## Search over biaxial strain in the (100) plane for a target volume per atom of W3MoSe4S4 (Cm)

I wanted to find the biaxial strain in the (100) plane at which the volume per atom of W3MoSe4S4 (Cm) reaches 18.92 Å³, within 0.05 Å³, using PBE+D3(BJ) calculations in VASP 6.6.1. My runs are restricted to a fixed set of settings, namely -1.6, -0.8, 0, +0.8 and +1.6 %.

I began with a run at 0 %, which gave 18.69 Å³. At this point the result is too low. I know that stretching a crystal usually gives it more volume, so the next setting to try is +1.6 %. It gave 19.18 Å³. A straight line through the last two runs reaches the target at about +0.75 %. The nearest available setting is +0.8 %, which gave 18.93 Å³. The result lies within the tolerance of the target, so no further runs are needed.